# Selection by formation energy among crystals that contain zirconium

The 11 crystals that contain zirconium are searched for a formation energy of −2.07 eV/atom, within 0.10 eV/atom, by calculating one candidate at a time with LDA in GPAW. Values of mean nearest-neighbour distance for the candidates, taken from earlier calculations:

| candidate | structure | mean nearest-neighbour distance (Å) |
|---|---|---|
| Zr5TaSi2C4 | P-3m1 | 2.3405 |
| ZrHfIn4Si2O14 | Cm | 1.8225 |
| Ca2ZrTiO6 | P4/mmm | 2.0854 |
| ZrSiN2O | Cc | 1.7213 |
| ZrSiO4 | Cmmm | 1.8413 |
| ZrHfPb2O6 | P4/mmm | 2.2122 |
| ZrTaSi4 | F222 | 2.5701 |
| ZrSi | Pnma | 2.5701 |
| ZrHfGe2 | P4/mmm | 2.6713 |
| Li5Zr2 | R-3m | 2.6631 |
| ZrTiCl2F2 | P-6m2 | 2.1236 |

In earlier results for crystals that contain zirconium, the formation energy is mostly higher where the mean nearest-neighbour distance is larger. Candidates are chosen accordingly.

Ca2ZrTiO6 comes first and gives −3.45 eV/atom.

Since the value is too low, the search moves to a larger mean nearest-neighbour distance: ZrTaSi4 (2.5701 Å), giving −0.60 eV/atom.

A straight line through the last two points calls for a mean nearest-neighbour distance of about 2.3201 Å. Zr5TaSi2C4, whose mean nearest-neighbour distance is 2.3405 Å, comes nearest and gives −0.89 eV/atom.

The result is too high, so ZrTiCl2F2 follows, with a smaller mean nearest-neighbour distance of 2.1236 Å. It yields −2.10 eV/atom.

With the result inside the tolerance of the target, this crystal is the one sought. The search took four runs.